Which of 11 crystals of space group P4/mmm has a formation energy of -1.5559 eV/atom, within 0.0600 eV/atom? The formation energy is calculated for one candidate at a time with PBEsol in the unnamed code. For each candidate, earlier calculations provide the mean nearest-neighbour distance:

```
candidate,mean nearest-neighbour distance (Å)
TiAl2Ru3,2.5951
NbZnAu6,2.7857
V4CoRu,2.4037
La6MgGa,3.4296
MgCu3O4,2.0808
TiNbAl5W,2.7571
MgTiCo6C2,2.0013
TaPb2BiO6,2.2217
Cs2PtCl4,2.6410
ZrSiO4,2.0614
CoAuSn4,2.7191
```

Since earlier results for crystals of space group P4/mmm show a higher formation energy mostly where the mean nearest-neighbour distance is larger, the candidates are chosen with this in mind.

The search begins with ZrSiO4, which gives -2.4106 eV/atom.

With the value below the target, V4CoRu is tried next for its larger mean nearest-neighbour distance of 2.4037 Å. The result is 0.3981 eV/atom.

Next is TaPb2BiO6, with a mean nearest-neighbour distance of 2.2217 Å, closest among the remaining candidates to the estimate of 2.1656 Å from a straight line through the last two results. It gives -1.5272 eV/atom.

Since the result falls within the tolerance of the target, this crystal is the answer and the search ends.